### Screening crystals of space group P2/m for a target formation energy

Target: a formation energy of -0.2816 eV/atom, within 0.0300 eV/atom. Candidates: 13 crystals of space group P2/m. Method: PBE+D3(BJ) in GPAW, one candidate at a time. The table lists the mean atomic mass of each candidate. These values are already known.

```
candidate    mean atomic mass (u)
VBiS4                          65
TaNbS4                         67
LiInBi8Te14                   149
HfPtTe4                       147
ZrTiSn2S8                      53
TaSnSe4                       103
HfPtSe4                       115
Bi2Se2S                       122
ZrWTe2Se2                     115
HfPtS4                         84
InAgI2Br2                     106
HfTiSe2S2                      75
CuBiI2Br2                     114
```

In earlier results for crystals of space group P2/m, the mean atomic mass and the formation energy mostly rise together. A higher mean atomic mass points to a higher formation energy. This guides the search.

Candidate 1 is InAgI2Br2, with a result of -0.7638 eV/atom. The result is below the target. Next is LiInBi8Te14, whose mean atomic mass is higher, at 149 u. It gives -0.2764 eV/atom. This is the crystal the search looked for.